**Searching crystals of space group Pm for a target maximum zone-centre phonon frequency without LO shift**

Which of 9 crystals of space group Pm has a maximum zone-centre phonon frequency without LO shift of 652.09 cm⁻¹, within 10.00 cm⁻¹? We calculate the maximum zone-centre phonon frequency without LO shift with r2SCAN in the unnamed code, one candidate after another.

Previous calculations already determine the bulk modulus for every candidate, which the table summarises.

```
candidate,bulk modulus (GPa)
Mg2ZnCdO4,123
Si7Sn,86
Ga4SbAsP2,72
Al4SbAsP2,75
MgScGaSnN4,147
In4SbAsP2,57
YMgGaSnN4,133
In2AsP,63
AlInBiAs,50
```

For crystals of space group Pm, earlier results link a higher bulk modulus to a mostly higher maximum zone-centre phonon frequency without LO shift, and the search relies on this link. Our first calculation, for Ga4SbAsP2, gives a maximum zone-centre phonon frequency without LO shift of 354.70 cm⁻¹. The result is too low. A higher bulk modulus points to MgScGaSnN4, with 147 GPa, and the calculation gives 691.47 cm⁻¹. Drawing a straight line through the two latest results, we expect the target at a bulk modulus of about 138 GPa. We take YMgGaSnN4, at 133 GPa the closest left, and obtain 659.07 cm⁻¹. The result matches the target within the tolerance, which identifies this crystal as the one sought.